Goal: among 12 crystals of space group C2/m that contain ruthenium, one with a density of states near the Fermi level of 1.52 states/eV per atom, within 0.05 states/eV per atom. The density of states near the Fermi level is calculated per candidate with PBE in the unnamed plane-wave code. Each candidate's mean atomic mass is already available. The table lists it.

| candidate | mean atomic mass (u) |
|---|---|
| Ca2HfRuO6 | 45.57 |
| Sr2HfRuO6 | 55.08 |
| CoNi2Ru | 69.35 |
| Ni3RuN | 58.23 |
| IrRu2 | 131.45 |
| HfRuPb2O6 | 79.00 |
| Na2CoRuO4 | 33.75 |
| KHf2RuO6 | 59.31 |
| Ni3Ru4 | 82.91 |
| HfRuSn2O6 | 61.30 |
| Cr2AuRuO4 | 58.25 |
| NiPtRu2 | 113.98 |

Earlier results for crystals of space group C2/m that contain ruthenium show that those with a higher mean atomic mass mostly have a higher density of states near the Fermi level. This guides the choice of the next candidate.

First we calculate Ni3RuN: the density of states near the Fermi level is 0.79 states/eV per atom.

Since the value is below the target, the next choice is NiPtRu2, whose mean atomic mass is higher at 113.98 u. The result is 1.50 states/eV per atom.

This is the crystal the search was looking for.